This section searches for the biaxial strain in the (0001) plane at which In5AsP4 (R3m) has a volume per atom of 28.321 Å³, within 0.100 Å³. The runs use PBE in VASP 6.6.1. Results are available for -3, -1.5, 0, +1.5 and +3 %, and nowhere in between.

First, at 0 %: 27.061 Å³. So far the result is too low, and stretching a crystal usually gives it more volume. This points to +1.5 % as the next setting. It gives 27.651 Å³.

Following a straight line through the last two points, the target should be reached near +3.2 %. At +3 %, the closest available setting, the result is 28.258 Å³. Since this lies within the tolerance of the target, no further runs are needed.